### Screening crystals that contain sulfur for a target band gap

This search looks among 15 crystals that contain sulfur for one with a band gap of 4.679 eV, within 0.100 eV. Candidates are calculated one by one with TPSS in VASP. All structures come from an earlier relaxation with PBEsol. The candidates and their known mean atomic masses are listed below.

| candidate | mean atomic mass (u) |
|---|---|
| Pb4TeSeS2 (Pm) | 137.44 |
| PdPt3Se4S4 (P-1) | 94.65 |
| CdHgS2 (R3m) | 94.28 |
| MgCd2S3 (P3m1) | 57.55 |
| MgZn3Se2S2 (P3m1) | 55.31 |
| ZnHgS2 (P6_3mc) | 82.52 |
| Mg8Se3S5 (P3m1) | 36.98 |
| SrSO3 (P2_1/m) | 33.54 |
| Zn3CdS4 (P3m1) | 54.60 |
| Mn2SeS (P3m1) | 55.23 |
| MgPbSeS (P3m1) | 85.63 |
| Li5PS4Cl2 (Amm2) | 22.07 |
| RhMoS2O2 (Cmmm) | 49.16 |
| Hg5TeSe2S2 (Imm2) | 135.26 |
| Mg3Hg2SeS4 (R3m) | 68.13 |

For crystals that contain sulfur, earlier results link the mean atomic mass and the band gap. A higher mean atomic mass mostly means a smaller band gap. The choice of candidates follows this rule.

The first candidate is Pb4TeSeS2. Its band gap comes out at 0.410 eV.

The value falls short of the target. SrSO3, whose mean atomic mass is lower at 33.54 u, is calculated next. It gives 4.614 eV.

This crystal meets the target. The search took two runs.